**Finding the biaxial strain in the (0001) plane at which Si2GeSn (P3m1) reaches a target in-plane stress**

Calculations with PBE in CP2K are used to find the biaxial strain in the (0001) plane at which the in-plane stress of Si2GeSn (P3m1) equals 1.495 GPa to within 0.300 GPa. Only the settings -2, -1, +1 and +2 % were available for the runs.

At +2 %, the first run yields 2.746 GPa. It is known that more stretching needs more tensile stress. With the present value too high, the next run therefore uses -1 %, which yields -1.573 GPa. A straight line through the last two runs reaches the target at about +1.1 %. The nearest available setting is +1 %, and it gives 1.418 GPa. The tolerance is satisfied at this point, which concludes the search.